Search of crystals of space group P3m1 for a crystal of given maximum zone-centre phonon frequency without LO shift

This brief looks among 11 crystals of space group P3m1 for one with a maximum zone-centre phonon frequency without LO shift of 157.5 cm⁻¹, with a tolerance of 10.0 cm⁻¹. Runs use LDA in SIESTA, one candidate at a time.

The table shows the mean atomic mass, which is known for all candidates.

```
candidate,mean atomic mass (u)
LiInSe2,69.93
Al2GaSb2As,73.69
CdPbTe2,143.70
Ca2BiI,104.01
Si3Ge,39.22
MnHgTeSe,115.52
BSb,66.28
Ca2PI,59.51
InBPN,42.65
GaInP2,61.62
Al4Se3S,47.11
```

I rely on a trend from earlier results for crystals of space group P3m1: those whose mean atomic mass is higher mostly have a maximum zone-centre phonon frequency without LO shift that is lower.

I start with Ca2BiI, which gives 214.7 cm⁻¹. Above the target, so the next candidate should have a higher mean atomic mass. MnHgTeSe, at 115.52 u, gives 207.8 cm⁻¹. Too high. I pick CdPbTe2, with a higher mean atomic mass of 143.70 u, and get 156.4 cm⁻¹. This crystal meets the target, which ends the search after three runs.